**Picking out one of the crystals of three elements by its volume per atom**

Let's find which of 11 crystals of three elements reaches a volume per atom of 20.89 Å³, within 0.80 Å³. The volume per atom of each candidate comes from BLYP+D3 in SIESTA, one at a time.

Here's the mean atomic mass of each candidate, known before we start.

| candidate | structure | mean atomic mass (u) |
|---|---|---|
| Ba4ClF7 | Pm | 59.81 |
| MgZnSe2 | Pmc2_1 | 61.91 |
| GaInN2 | P3m1 | 53.14 |
| AlIn3N4 | Cm | 53.43 |
| Sr2I3Br | P3m1 | 105.97 |
| ZnCd2Te3 | Cm | 112.17 |
| GaAlSb2 | P3m1 | 85.06 |
| MgZn3O4 | Pmm2 | 35.56 |
| MgHg5S6 | P3m1 | 101.63 |
| MgGeP2 | Pna2_1 | 39.72 |
| ZnCdO2 | Cmmm | 52.45 |

Among crystals of three elements, a higher mean atomic mass has mostly gone with a larger volume per atom in earlier results, so we can use the mean atomic mass as a guide. For the first run we take MgHg5S6 and get 25.80 Å³. We're over the target, so the next candidate should have a lower mean atomic mass. GaAlSb2 has 85.06 u, and it comes out at 31.00 Å³. Against what the rule of thumb suggests, GaAlSb2 takes us further from the target, which shows the mean atomic mass isn't the whole story. We're over the target, so the next candidate should have a lower mean atomic mass. AlIn3N4 has 53.43 u, and it comes out at 14.82 Å³. The linear estimate says a mean atomic mass of about 65.30 u. The best match left is MgZnSe2, with 61.91 u, and it comes out at 24.81 Å³. Using a straight line through the two latest results, we'd want a mean atomic mass of about 58.58 u. Among those left, Ba4ClF7 is nearest at 59.81 u, and its result is 21.25 Å³. This result falls within the tolerance, which makes this crystal the one being looked for.